Search over share of Tl replaced by Cs for a target mean nearest-neighbour distance in Tl2SnCl6 (Fm-3m)

This section follows a search for the share of Tl replaced by Cs that brings the mean nearest-neighbour distance of Tl2SnCl6 (Fm-3m) to 2.704 Å, with a tolerance of 0.002 Å, based on PBEsol runs in the unnamed plane-wave code. Runs are available at 0, 25, 50, 75 and 100 % and at no other settings, which means the setting in question can only be one of these.

Starting at 50 %, the calculation gives 2.698 Å. Since the value is too low and one run cannot indicate the direction, a second calculation is carried out at 100 %, with a result of 2.721 Å. Since the results at 50 % and 100 % bracket the target, 75 %, which lies between them, is tried next. It gives 2.704 Å. With 2.704 Å at 75 %, the target of 2.704 Å is met, after three runs in total.

For reference, the runs discussed so far are listed below in chronological order.

| share replaced (%) | mean nearest-neighbour distance (Å) |
|---|---|
| 50 | 2.698 |
| 100 | 2.721 |
| 75 | 2.704 |